### Search among crystals that contain gallium for a set minimum direct gap

Task: find which of 14 crystals that contain gallium has a minimum direct gap of 0.393 eV, within 0.050 eV. The minimum direct gap is calculated for one candidate at a time, with vdW-DF-C09 in SIESTA.

Earlier calculations give the volume per atom of each candidate:

| candidate | structure | volume per atom (Å³) |
|---|---|---|
| GaSe | P6_3mc | 24.83 |
| Al2GaInN4 | Pmm2 | 12.57 |
| AlGa2Sb3 | Imm2 | 29.48 |
| GaInN2 | P3m1 | 13.76 |
| Ga5InN6 | Cm | 12.26 |
| AlGaSe5 | I-4 | 24.15 |
| GaIn2AsP2 | I-4m2 | 24.97 |
| Ga5As2P3 | R3m | 21.70 |
| ScGaCu2O4 | P-3m1 | 11.84 |
| Ga7InAs3P5 | Cm | 22.31 |
| NaGaO2 | R-3m | 10.46 |
| GaS | R-3m | 21.58 |
| Lu2GaInO6 | P-3m1 | 13.56 |
| Ga6SbAsP4 | C222 | 22.43 |

For crystals that contain gallium, earlier results show a trend: those with a larger volume per atom mostly have a smaller minimum direct gap. The search uses this.

We start with Ga5As2P3. Result: 0.872 eV.

The result is above target. We move to a larger volume per atom and pick GaIn2AsP2 (24.97 Å³). Result: 0.375 eV.

The target was 0.393 eV. This crystal meets it, so the search stops.